# Locating a target ionisation energy within films with (11-20) faces

The ionisation energy of 9 films with (11-20) faces is computed candidate by candidate at the PBE level in VASP 6.6.1 until a value of 5.56 eV within 0.04 eV is obtained.

The following table lists the candidates together with their band gap, taken from earlier calculations.

| candidate | crystal structure | film | band gap (eV) |
|---|---|---|---|
| Zn2CdSe3(11-20) | P3m1 | 6.2 Å | 1.70 |
| GaAlAs2(11-20) | P3m1 | 6.1 Å | 0.93 |
| GaCuO2(11-20) | P6_3/mmc | 7.6 Å | 0.59 |
| K2Sn2SbAs(11-20) | P3m1 | 4.3 Å | 0.67 |
| Al2CS(11-20) | R-3m | 9.6 Å | 0.16 |
| TiZnO3(11-20) | R3c | 7.7 Å | 2.60 |
| MnCdSe2(11-20) | R3m | 8.6 Å | 0.51 |
| ZnHgTeS(11-20) | R3m | 8.6 Å | 1.04 |
| Al5Ga5Sb4As6(11-20) | – | 10 Å, Sb at the surface | 0.40 |

The choice of candidates is guided by earlier results for films with (11-20) faces, in which those with a larger band gap mostly show a higher ionisation energy. Calculation of the first candidate, TiZnO3(11-20), gives 7.01 eV. The value exceeds the target, so a candidate with a smaller band gap is chosen. For Zn2CdSe3(11-20) (1.70 eV), 5.70 eV is obtained. The result lies above the target, and the next candidate is therefore ZnHgTeS(11-20), whose band gap is smaller at 1.04 eV. A value of 5.47 eV is obtained. The wanted crystal could not be located among the candidates examined. It is inferred from the results and the governing rule that its band gap lies between 1.04 eV and 1.70 eV, a range in which no untried candidate is found. Across the three runs performed, the closest value, 5.47 eV, was computed for ZnHgTeS(11-20).